Which of these 15 crystals of space group P3m1 that contain antimony has a transverse speed of sound of 2.434 km/s, within 0.040 km/s? We find out by calculating transverse speed of sound for one candidate after another with PET-MAD-S 1.6 in UPET. Here's the mean atomic mass of each candidate, which we already know:

```
candidate     mean atomic mass (u)
AlGa2Sb3                      88.6
Al3SbAs2                      58.8
Ga3SbPN                       62.7
AlGa2Sb2P                     73.5
AgPdSnSb                     113.7
Al2InBSb4                     83.3
InBSbAs                       80.6
Al3In3Sb4As2                  88.5
Al3SbPN                       41.3
AlGa2InSb4                    96.0
AlGa3Sb2P2                    67.7
Ga3InSb4                     101.4
K2Pb2SbP                     107.6
GaIn2Sb2As                   103.0
In3SbP2                       88.0
```

In crystals of space group P3m1 that contain antimony, the trend from earlier results is that the transverse speed of sound is mostly lower where the mean atomic mass is higher. We'll let that guide the choice. We start with In3SbP2, and its transverse speed of sound comes out at 2.236 km/s. Since the result is below the target, we pick InBSbAs with its lower mean atomic mass of 80.6 u. That gives 2.600 km/s. A linear estimate from the last two runs points to a mean atomic mass of around 84.0 u. So next is Al2InBSb4, at 83.3 u, and the result is 2.407 km/s. This one meets the target of 2.434 km/s within the tolerance, which makes it the crystal we were after.